**Finding a crystal with a given longitudinal speed of sound among crystals that contain strontium**

Here the question is which of 10 crystals that contain strontium reaches a longitudinal speed of sound of 7.061 km/s within 0.100 km/s, answered by calculating one candidate at a time with rigid-ion Morse in LAMMPS 22 Jul 2025.

The table that follows gives the mean atomic mass of each candidate, known in advance.

```
candidate     structure  mean atomic mass (u)
SrSc2TiO6            R3                  32.1
BaSrZrSnO6       P4/mmm                  53.1
SrMgO2             Pnma                  36.0
SrO           rock salt                  51.8
BaSr2ZrTi2O9      P-3m1                  42.9
BaSrZn2O4          Amm2                  52.5
Sr2ZrTiO6          P4/m                  41.0
Sr4ZrTi3O12       Im-3m                  38.9
SrO            P6_3/mmc                  51.8
BaSr2O3           P-3m1                  60.1
```

The choice of candidates was guided by earlier results for crystals that contain strontium, in which those with a higher mean atomic mass mostly show a lower longitudinal speed of sound. Calculation starts with SrO (P6_3/mmc), which gives 4.276 km/s. Since the value is below the target, the next choice is SrMgO2, whose mean atomic mass is lower at 36.0 u. The result is 5.346 km/s. Below target. Next is SrSc2TiO6, chosen for its lower mean atomic mass (32.1 u), with the result 7.735 km/s. No crystal meeting the criterion was found. Taken together, the computed results and the search rule place the required mean atomic mass between 32.1 u and 36.0 u, and none of the candidates not yet computed lies in this window. The nearest value obtained was 7.735 km/s, for SrSc2TiO6.